The question is which of 12 crystals of the WC type has a lattice parameter c of 2.8981 Å, within 0.0700 Å. I calculate the lattice parameter c with PET-OMAD-S in UPET, one candidate at a time.

Each candidate's mean atomic mass, already known beforehand, is in the table below.

\begin{tabular}{lr}
\hline
candidate & mean atomic mass (u) \\
\hline
VAl & 39 \\
YN & 51 \\
NbAs & 84 \\
ScN & 29 \\
MgPt & 110 \\
PbBi & 208 \\
YTe & 108 \\
PdRu & 104 \\
ZnAl & 46 \\
TaAl & 104 \\
TiRh & 75 \\
BP & 21 \\
\hline
\end{tabular}

The choice follows a trend from earlier results for crystals of the WC type: a higher mean atomic mass mostly comes with a larger lattice parameter c. First comes VAl. Its lattice parameter c is 4.3484 Å. Too high, so I move to a lower mean atomic mass. BP has 21 u and comes out at 2.6823 Å. Going by a straight line through the last two results, the target lies near a mean atomic mass of 23 u. The closest remaining candidate is ScN, at 29 u, which gives 2.8007 Å. The search stops here. Going by the results and the rule that guides the search, the crystal we want has a mean atomic mass from 29 u to 39 u. No remaining candidate falls there, and the nearest value I find is 2.8007 Å, for ScN.